# Finding a crystal with a given band gap among films that contain aluminium

We searched 10 films that contain aluminium for one with a band gap of 0.50 eV, within 0.10 eV, computing the band gap of each candidate in turn with PBE in VASP.

Earlier calculations provide the mean nearest-neighbour distance for the candidates, as summarised in the table.

```
candidate        crystal structure                    film  mean nearest-neighbour distance (Å)
MgAl2(0001)              CdI2 type                   7.2 Å                                 2.98
Zr2Al3Ir3(100)                   –  8 Å, Ir at the surface                                 2.56
Al2AgPd(110)               Heusler                   4.4 Å                                 2.67
AlGaPN(11-20)                 P3m1                   7.1 Å                                 1.98
AlN(0001)                 P6_3/mmc                   8.4 Å                                 1.91
Al2Ga2C3(11-20)               R-3m                   5.0 Å                                 1.96
Al2GaAs2P(010)                Imm2                   6.0 Å                                 2.42
Al2CoNi(110)                  Pmm2                   8.7 Å                                 2.42
GaAl3N4(11-20)                P3m1                   6.3 Å                                 1.84
YSc2Al2N5(100)                C2/m                  13.8 Å                                 2.04
```

Since films that contain aluminium with a larger mean nearest-neighbour distance have mostly shown a smaller band gap in earlier results, the candidates are chosen with this in mind.

The search began with Al2CoNi(110), with a result of 0.00 eV.

As this falls short of the target, we moved to AlGaPN(11-20), a crystal with a smaller mean nearest-neighbour distance (1.98 Å), which gives 1.06 eV.

Too high, so a larger mean nearest-neighbour distance was needed next. YSc2Al2N5(100), with a mean nearest-neighbour distance of 2.04 Å, yields 0.48 eV.

The result falls within the tolerance, so this is the crystal the search was looking for.